For SnS2 (CdI2 type), the pressure is varied until the minimum direct gap comes to 1.51 eV within 0.01 eV, with each run calculated by PBEsol in the unnamed code. The available settings are -2, -1, 0, 0.3, 0.7 and 1.5 GPa, and runs at settings in between are not possible.

A first run at 0 GPa comes out at 1.58 eV. The result lies above the target. To find out which way to move, a second run is made at -1 GPa, giving 1.67 eV. Next, 0.7 GPa is chosen as the setting nearest to 0.78 GPa, where a straight line through the last two runs meets the target. It gives 1.54 eV. Going further in the same direction, the run at 1.5 GPa gives 1.51 eV. This lies within the tolerance, so the search ends here.

In the table that follows, each run described so far is listed in the order in which it was made.

| pressure (GPa) | minimum direct gap (eV) |
|---|---|
| 0 | 1.58 |
| -1 | 1.67 |
| 0.7 | 1.54 |
| 1.5 | 1.51 |